In this exercise we look for the strain along [001] under uniaxial stress at which TaPb2AsO6 (Amm2) has a density of 8.88 g/cm³, within 0.01 g/cm³. The calculations are done with PET-OMAD-S in UPET. In this exercise the calculations can be carried out only at the settings -2, -1, 0, +1 and +2 %, so the answer must be chosen from among these values.

We begin at −1 % and obtain 8.82 g/cm³. At this stage the value is too low. It is known that stretching a crystal usually lowers its density, and so the setting −2 % should bring the value closer to the target. The run gives 8.88 g/cm³. The result lies within the tolerance, and the search for 8.88 g/cm³ is complete after two runs.